Goal: a density of 5.768 g/cm³ (within 0.020 g/cm³) for LaMg2TaO6 (R-3), to be reached by adjusting the biaxial strain in the (0001) plane. All runs used MACE-MPA-0 in MACE 0.3.16. Settings available for the runs: -2, -1, 0, +1 and +2 %. Nothing in between could be run.

The series began at -1 %, with a result of 5.932 g/cm³. So far the result was too high. It is known that stretching a crystal usually lowers its density. On that basis 0 % was chosen next. It gave 5.852 g/cm³. A linear estimate placed the target at about +1.1 %. The run was made at +1 % instead, as the nearest possible setting, and gave 5.773 g/cm³. This result was close enough to the target of 5.768 g/cm³, within the tolerance, and the search was finished.